We sought the thickness of a film with (010) faces at which the density of states near the Fermi level of VWSi4 (Cmmm) reaches 0.531 states/eV per atom, within 0.020 states/eV per atom. The density of states near the Fermi level was calculated with r2SCAN+rVV10 in VASP 6.6.1. Before these calculations, the structures were relaxed with PBEsol. Only 3.9, 7.8, 11.7 and 15.6 Å are available as settings for the runs.

We started at 15.6 Å. This gives 0.500 states/eV per atom. An extreme setting was tried first. It gave a value that was too low, which left settings on one side only. The second run, with 11.7 Å, gave 0.540 states/eV per atom. The target was 0.531 states/eV per atom, and this result is within the tolerance. The search ended after two runs.